Target band gap: 2.376 eV, within 0.100 eV. Candidates: 14 crystals that contain tin. Calculated one by one, PBE+D3(BJ), Quantum ESPRESSO. Crystal structures: relaxed with PBEsol first. The values here were calculated on those. Each candidate's mean atomic mass is already available. Here it is.

```
candidate          structure  mean atomic mass (u)
SnSiO4                 F-43m                  35.1
Sn2P2IBr                  Cm                  84.4
SnO2                      P1                  50.2
Si2GeSnO8              P-4m2                  31.3
MgSnO3                   R32                  38.2
CsRbSn2Cl6            P4/mmm                  66.8
CuAu2Sn3               P-3m1                 135.6
SnC                  WC type                  65.4
Mg2Sn3O5               I-4m2                  48.5
CsSnF3      cubic perovskite                  61.7
SnPI                      Cm                  92.2
SnO2                  C222_1                  50.2
MgCdSn2O6                 R3                  47.0
SnC                rock salt                  65.4
```

For crystals that contain tin, a higher mean atomic mass mostly goes with a smaller band gap. That is from earlier results. We use it to pick the next candidate.

Began with CsRbSn2Cl6, which gives 0.634 eV.

Under target, so lower mean atomic mass next. Candidate Si2GeSnO8, mean atomic mass 31.3 u. Result: 3.398 eV.

From the last two results, a straight line points to a mean atomic mass of about 44.4 u. Ran MgCdSn2O6 (47.0 u): 1.804 eV.

Linear estimate for mean atomic mass: 41.4 u. MgSnO3 is closest among those left, with 38.2 u. Value 2.354 eV.

This crystal is the one we wanted. Search done after four runs.